## The biaxial strain in the (0001) plane at which In3AsP2 (P3m1) reaches a target strain normal to the plane

The aim is to find the biaxial strain in the (0001) plane at which the strain normal to the plane of In3AsP2 (P3m1) reaches 0.93 %, to within 0.09 %. The strain normal to the plane is calculated with SCAN in VASP 6.6.1. Calculations are available only at the following settings: -1.5, -0.75, +0.75 and +1.5 %.

The search begins at +1.5 %, which gives -0.95 %. The next run uses -0.75 % and gives 0.41 %. This choice follows from the value so far being too low, since a crystal that is stretched in a plane usually gets thinner across it.

On a straight line through the two latest runs, the target falls at about -1.61 %. At -1.5 %, the nearest setting, the value is 0.88 %. This is within the tolerance, and the search ends after three runs.